We want the biaxial strain in the (001) plane at which Si (diamond) has a mean nearest-neighbour distance of 2.358 Å, to within 0.001 Å. To find it we run PBE in VASP 6.6.1 at several settings. Runs are possible only at -3, -2, -1 and 0 %.

At 0 % the result is 2.368 Å. Our last value was too high, and since stretching a crystal usually moves its atoms apart, we know where to look next. The run at -2 % gives 2.348 Å. A straight line through the last two runs reaches the target at about -1.0 %. The nearest setting we can use is -1 %, and it gives 2.358 Å. This is close enough to the target of 2.358 Å, and the search stops after three runs.